The aim is to find, among 10 films with (001) faces, a crystal whose band gap is 0.411 eV to within 0.100 eV. Candidates were calculated one after another using PBE in VASP.

The mean nearest-neighbour distance of each candidate is known from earlier calculations and is listed in the table below.

| candidate | crystal structure | film | mean nearest-neighbour distance (Å) |
|---|---|---|---|
| Zr5Se2O8(001) | – | 14 Å, Se at the surface | 2.1493 |
| Y2HfO5(001) | Cmcm | 5.4 Å | 2.0760 |
| Mg2CuAgAs2(001) | P-4m2 | 13.3 Å | 2.7260 |
| Al3InCu(001) | – | 12 Å, In at the surface | 2.6695 |
| Pd3Pt2(001) | Immm | 7.0 Å | 2.7132 |
| Ag2Se(001) | P2_12_12_1 | 7.7 Å | 2.5641 |
| ZrSi2(001) | Cmcm | 5.5 Å | 2.5427 |
| Al2O3(001) | C2/m | 22.0 Å | 1.7892 |
| TiGe2O6(001) | C2 | 5.9 Å | 1.7146 |
| ZrTiC2(001) | – | 9 Å, Ti at the surface | 2.1725 |

Within films with (001) faces, the mean nearest-neighbour distance and the band gap have mostly moved in opposite directions in earlier results, those with a larger mean nearest-neighbour distance having a smaller band gap. The next candidate is chosen accordingly.

The search begins with TiGe2O6(001), which gives 2.780 eV.

As the result exceeds the target, the search moves to a larger mean nearest-neighbour distance. The next candidate, Ag2Se(001) (2.5641 Å), yields 0.474 eV.

Since the value is within the tolerance, this crystal is identified as the one sought, and no further candidates need to be examined.